In this exercise, the biaxial strain in the (110) plane is varied until the minimum direct gap of GaN (rock salt) equals 3.50 eV within 0.02 eV. The values are calculated with r2SCAN using the unnamed code. Only the settings -1.5, -0.75, 0, +0.75 and +1.5 % may be used for runs. Intermediate values are not accessible.

At +0.75 %, the initial run gives 3.17 eV.

The result lies below the target. To learn in which direction to move, we make a second run at -0.75 % and obtain 3.44 eV.

We have moved the right way but have not yet gone far enough. A run at -1.5 % gives 3.50 eV.

The result is within the tolerance, so the target of 3.50 eV is met and no further runs are needed.

The table that follows records each of the preceding runs, listed in the order in which they were carried out.

```
strain (%)  minimum direct gap (eV)
0.75                           3.17
-0.75                          3.44
-1.5                           3.50
```